The target is a mean nearest-neighbour distance of 2.6734 Å for CdCl2 (R-3m), with a tolerance of 0.0020 Å, and the setting to be varied is the biaxial strain in the (0001) plane. The calculations are done with PBE+D3 in VASP. Runs can be carried out only at 0, +1, +2 and +3 %, so the answer has to be found among these settings.

The search begins at 0 %, where the result is 2.6625 Å. Stretching a crystal usually moves its atoms apart, as is known from physics. With the current value too low, this fixes the side on which the next setting lies, and +1 % was therefore run. Its result was 2.6704 Å. The last step went in the right direction but not far enough, so the next run is made further on, at +2 %. It gives 2.6786 Å. The target of 2.6734 Å lies between the results for +1 % and +2 %, which are neighbouring settings, yet neither result falls within the tolerance. The closest is +1 %, with 2.6704 Å. A straight line between the two results reaches the target at about +1.4 %.